At which pressure does the volume per atom of GaBN2 (Pmm2) come to 10.2 Å³? We accept results within 0.1 Å³. The calculations use r2SCAN+rVV10 in VASP. Only the following settings are possible for the runs: 0, 1.5, 3 and 4.5 GPa.

The first run is at 1.5 GPa. It gives 10.7 Å³. The result was too high, so the setting had to change. From physics, pressure lowers the volume per atom. This points to 3 GPa, which gave 10.5 Å³. We draw a straight line through the last two results. It meets the target at about 5.3 GPa. So we run at 4.5 GPa, the closest available setting, and get 10.2 Å³. The target of 10.2 Å³ is met at 4.5 GPa, with 10.2 Å³. In total we made three runs.